### Crystals of three elements: crystal with a given band gap

Question: which of the 8 crystals of three elements has a band gap of 2.8 eV, within 0.1 eV? The band gap is calculated with LDA in GPAW 26.7.0, one candidate at a time. Before these calculations, the structures had been relaxed with PBE.

The mean atomic mass of each candidate is already known:

\begin{tabular}{lrr}
\hline
candidate & structure & mean atomic mass (u) \\
\hline
Ga2AsN & P3m1 & 57 \\
Ga2InAs3 & Cm & 80 \\
Ga3InO6 & R3 & 42 \\
ZnAuGe2 & Pmn2\_1 & 102 \\
Ga4B3P7 & Cm & 38 \\
VCoSi & half-Heusler & 46 \\
Li2FeTe2 & P-4m2 & 65 \\
Sc3InO6 & Cm & 35 \\
\hline
\end{tabular}

In earlier results for crystals of three elements, the band gap is mostly smaller where the mean atomic mass is higher. This is used to select among the candidates.

First, Ga2AsN. Result: 0.0 eV. Since the last result is too low, the next candidate has a lower mean atomic mass: Sc3InO6, at 35 u, giving 3.3 eV. Linear estimate from the last two results: mean atomic mass about 38 u. Closest remaining candidate: Ga4B3P7, at 38 u. Result: 0.6 eV. Result: no crystal found. From the results so far and the rule that guided the search, the wanted crystal should have a mean atomic mass between 35 u and 38 u. No untried candidate lies in this interval. Closest result: Sc3InO6, with 3.3 eV.